The density of In2TeS (Ima2) should come to 5.43 g/cm³, within 0.01 g/cm³. The question is which biaxial strain in the (001) plane achieves this, and rev-vdW-DF2 calculations in CP2K settle it. The calculations could be run only at -1.2, 0, +1.2 and +2.4 %.

The search begins at -1.2 %, which gives 5.51 g/cm³. A known effect guides the next step: stretching a crystal usually lowers its density. The value so far is too high. So the search moves to +1.2 %. That run gives 5.36 g/cm³. The last two runs define a straight line. It hits the target at roughly +0.1 %. At 0 %, the nearest setting, the value is 5.43 g/cm³. This meets the target closely enough, and the search ends.